At what strain along [11-20] under uniaxial stress does the density of WS2 (R3m) come to 7.95 g/cm³, within 0.01 g/cm³? To answer this, we ran calculations with PBE+D3(BJ) in GPAW at a sequence of settings. Our runs are restricted to -1.6, -0.8, 0, +0.8 and +1.6 %, which means any answer must come from among these points.

The first run, at +1.6 %, gave 7.84 g/cm³. Since stretching a crystal usually lowers its density, and the value found so far was too low, the search shifted to +0.8 %, where the result was 7.87 g/cm³.

The last two runs, joined by a straight line, point to about −1.33 %. At −1.6 %, the nearest setting we could use, the calculation gave 7.99 g/cm³. Drawing a straight line through the two most recent results puts the target near −0.80 %. We therefore chose −0.8 %, which is as close as the settings allow, and found 7.95 g/cm³. This lies within the tolerance, so the search ended here after four runs.